# Finding the share of Te replaced by Se that gives Sb2AsTe2 (C2/m) a chosen volume per atom

At what share of Te replaced by Se does the volume per atom of Sb2AsTe2 (C2/m) reach 29.0 Å³, to within 0.2 Å³? We answer this with calculations using rev-vdW-DF2 in VASP. The choice is restricted to 0, 25, 50, 75 and 100 %, since these are the only settings at which a run can be made.

Starting at 75 %, we find 27.3 Å³.
Too low, then. One point says nothing about direction, so we add a run at 100 % and obtain 26.2 Å³.
A linear estimate from the last two runs puts the target near 36 %. The nearest setting we can use is 25 %, and it gives 29.0 Å³.
The search is finished, since this value is close enough to 29.0 Å³. It took three runs.